Reaching a target lattice parameter a in Y3AlN4 (P-43m) through the share of Y replaced by Ti

Runs with PBEsol in VASP were used to locate the share of Y replaced by Ti at which the lattice parameter a of Y3AlN4 (P-43m) equals 4.506 Å to within 0.020 Å. Calculations can only be done at 0, 33.3, 66.7 and 100 %.

Starting at 33.3 %, the result is 4.843 Å.

Too high, and one result says nothing about the direction. The next run, at 66.7 %, gives 4.680 Å.

The last step helped but did not go far enough. At 100 %, further in the same direction, the result is 4.518 Å.

That meets the target within the tolerance, and the search ends there.